### Screening crystals that contain hydrogen for their maximum zone-centre phonon frequency without LO shift

Among 14 crystals that contain hydrogen, which one has a maximum zone-centre phonon frequency without LO shift of 1433.55 cm⁻¹ to within 60.00 cm⁻¹? We calculate the maximum zone-centre phonon frequency without LO shift with PBEsol in VASP 6.6.1, taking one candidate at a time. For each candidate, the mean nearest-neighbour distance is already known from earlier calculations, and we list it below.

| candidate | mean nearest-neighbour distance (Å) |
|---|---|
| ZrH (P4_2/mmc) | 2.026 |
| NaLiH2 (P4/mmm) | 2.225 |
| CaLiH3 (cubic perovskite) | 1.937 |
| KV2HO6 (R3) | 1.720 |
| Ag2PdH4 (I4/mmm) | 1.846 |
| Y2H2C (I-4m2) | 2.192 |
| BeH2 (rutile) | 1.566 |
| YHO2 (Pnma) | 1.470 |
| BaH2 (Pnma) | 2.639 |
| GaHO2 (Pmn2_1) | 1.380 |
| SrHCl (P6_3/mmc) | 2.602 |
| AlH3 (R-3c) | 1.724 |
| LiMgH2 (P4/mmm) | 2.042 |
| AgHS (Pmc2_1) | 1.732 |

We know from earlier results that, within crystals that contain hydrogen, a larger mean nearest-neighbour distance usually comes with a lower maximum zone-centre phonon frequency without LO shift, and we let this guide the choice.

The first candidate is Ag2PdH4. Its maximum zone-centre phonon frequency without LO shift is 1657.07 cm⁻¹. Too high. Following the rule of thumb, we move to a larger mean nearest-neighbour distance and calculate LiMgH2 (2.042 Å), which gives 1470.43 cm⁻¹. This is close enough to the target of 1433.55 cm⁻¹, so this is the crystal we set out to find.